### Finding the biaxial strain in the (001) plane at which MgO (rock salt) reaches a set band gap

Using PBE in Quantum ESPRESSO, I search for the biaxial strain in the (001) plane that gives MgO (rock salt) a band gap of 4.77 eV, with a tolerance of 0.01 eV. The workflow only runs at a fixed set of settings, so I can choose among -2.4, -1.6, -0.8 and 0 % and no other values.

My first run is at 0 % and gives 4.51 eV. Because the first run, at the end of the range, gave a value that was too low, I could only move in one direction. I chose -1.6 % and obtained 4.68 eV. A linear estimate from the last two runs puts the target near -2.45 %, so I run at -2.4 %, the closest setting available. It gives 4.76 eV. With that, the target is met and no further runs are needed.